The search is for a crystal among 8 films that contain fluorine whose ionisation energy is 9.0 eV within 0.1 eV. Calculations with r2SCAN+rVV10 in the unnamed code are done for one candidate at a time. Earlier calculations provide mean nearest-neighbour distance for all candidates, as summarised below.

\begin{tabular}{lrrr}
\hline
candidate & crystal structure & film & mean nearest-neighbour distance (Å) \\
\hline
Cs2SiF6(110) & Fm-3m & 9.4 Å & 2.00 \\
CaClF(11-20) & P6\_3/mmc & 7.9 Å & 2.41 \\
SrGeF6(001) & Fm-3m & 12.6 Å & 1.86 \\
CaF2(110) & fluorite & 3.8 Å & 2.22 \\
NaMgF3(001) & Pnma & 10.7 Å & 2.01 \\
Cs3AlF6(110) & Fm-3m & 13.0 Å & 2.14 \\
BaNiF6(11-20) & R-3m & 7.3 Å & 1.89 \\
Cs2PtBr4F2(110) & – & 8 Å, F at the surface & 2.47 \\
\hline
\end{tabular}

Previous results on films that contain fluorine were used as a guide. For these, a larger mean nearest-neighbour distance has mostly been accompanied by a lower ionisation energy.

The search begins with Cs2PtBr4F2(110). Its ionisation energy comes out as 6.1 eV.

To bring the result up, SrGeF6(001) was tried, having a smaller mean nearest-neighbour distance of 1.86 Å. It gives 9.2 eV.

A linear estimate from the last two results places the target near a mean nearest-neighbour distance of 1.90 Å. The closest remaining candidate is BaNiF6(11-20), at 1.89 Å, which gives 9.1 eV.

With the target of 9.0 eV matched within tolerance, the search ends at this crystal after three runs.